## Searching among crystals of space group C2/m for a given density

Our goal is a crystal with a density of 8.86 g/cm³, within 0.20 g/cm³, among 11 crystals of space group C2/m. With r2SCAN in the unnamed plane-wave code, we calculate one candidate at a time until we find one.

For each candidate we already know the mean atomic mass, as listed below.

```
candidate    mean atomic mass (u)
Ba3IrO6                     70.02
Zn2Al5                      37.95
Tl2CuAuO2                  116.88
MgVO2                       26.81
ZrHfTi2O8                   41.12
Sr4MnCuO6                   47.08
CoNi2B3                     34.79
CdSn5Se6                    98.32
W6Mo                       171.28
Sc3Ga4InO12                 36.03
Mg4Cd3O7                    39.03
```

Earlier results for crystals of space group C2/m show that those with a higher mean atomic mass mostly have a higher density, and we use this to guide the choice of candidates.

Our first choice is Sc3Ga4InO12. Its density is 5.38 g/cm³. Since we are below the target, the next candidate should have a higher mean atomic mass. We choose Ba3IrO6, whose mean atomic mass is 70.02 u, and get 6.91 g/cm³. A straight line through the last two results puts the target at a mean atomic mass of about 113.34 u. Of the candidates left, Tl2CuAuO2 is closest, at 116.88 u. It gives 8.86 g/cm³. That makes this crystal the one sought, and no further candidates need to be checked.